Search over pressure for a wanted mean nearest-neighbour distance of Mg7ZnO8 (P2/m)

Which pressure gives Mg7ZnO8 (P2/m) a mean nearest-neighbour distance of 2.1047 Å within 0.0010 Å? Runs with SevenNet-0 in SevenNet answer this. Calculations can be run at 0, 1.5, 3 and 4.5 GPa and at no other settings.

The first run, at 0 GPa, gives 2.1235 Å. Current value: too high. Because pressure usually brings the atoms closer together, the search moves to 1.5 GPa and obtains 2.1160 Å. Correct direction but too small a step. Run at 4.5 GPa gives 2.1022 Å. Since the target falls between the runs at 1.5 GPa and 4.5 GPa, 3 GPa is next. It gives 2.1089 Å. The available settings cannot reach 2.1047 Å within tolerance. It falls between the results for the neighbours 3 GPa and 4.5 GPa, of which 4.5 GPa is nearer at 2.1022 Å. Linear interpolation suggests a setting of about 3.9 GPa.